### Search over share of Ge replaced by C for the volume per atom of Ge (diamond)

At which share of Ge replaced by C does the volume per atom of Ge (diamond) reach 23.9 Å³, within 0.9 Å³? Calculations with GFN1-xTB in tblite answer this. Values are available at 0, 25, 50, 75 and 100 %. Other settings have no entries.

First run: at 50 %, 12.4 Å³.

This is too low. One run does not show which way to go, so a second run is made at 75 %. It gives 8.6 Å³.

The last step led away from the target. We turn back and run at 0 %. This gives 24.4 Å³.

The target is met within the tolerance. The search ends after three runs.